Among 10 crystals of space group Cm, the search is for one with a volume per atom of 13.341 Å³ within 0.400 Å³, using PBE calculations in the unnamed plane-wave code, one candidate at a time.

Already known for all candidates, the mean atomic mass is listed below.

\begin{tabular}{lr}
\hline
candidate & mean atomic mass (u) \\
\hline
ZnNiAgPd & 84.59 \\
Ti5Nb & 55.37 \\
Al4Pt2Ir & 98.62 \\
MgZnO2 & 30.42 \\
Si3Ge4SnPbC & 71.27 \\
NiSnBi2O6 & 69.14 \\
NaMn2HO5 & 23.76 \\
ZnCdCo2O4 & 44.96 \\
Zn5HgSe2S4 & 67.81 \\
Al3Ga3Bi2As4 & 83.98 \\
\hline
\end{tabular}

Earlier results for crystals of space group Cm show that those with a higher mean atomic mass mostly have a larger volume per atom, and this guides the choice.

The first candidate is Ti5Nb, with a volume per atom of 17.545 Å³.

The value lies above the target, so the search turns to a lower mean atomic mass and takes MgZnO2, at 30.42 u. This gives 12.254 Å³.

Too low. Next comes ZnCdCo2O4, whose mean atomic mass is higher, at 44.96 u, and its result is 13.135 Å³.

That value lies close enough to 13.341 Å³, and this crystal ends the search after three runs.